Dependence of the lattice parameter b of Ga2Cu2Se3S (C2) on pressure

This section determines, by PBEsol calculations in the unnamed code, the pressure for which the lattice parameter b of Ga2Cu2Se3S (C2) is 5.4807 Å, within 0.0040 Å. Runs are restricted to the settings 0, 1, 2, 3 and 4 GPa.

The initial run is made at 0 GPa and gives 5.5022 Å. At this stage the result was too high. It is known that pressure usually shortens the lattice parameters. Accordingly, the search moved to 2 GPa, where the calculated value was 5.4569 Å. A linear estimate from the last two runs places the target near 0.9 GPa. The closest available setting is 1 GPa, which gives 5.4787 Å. This satisfies the tolerance. In total the search comprised three runs.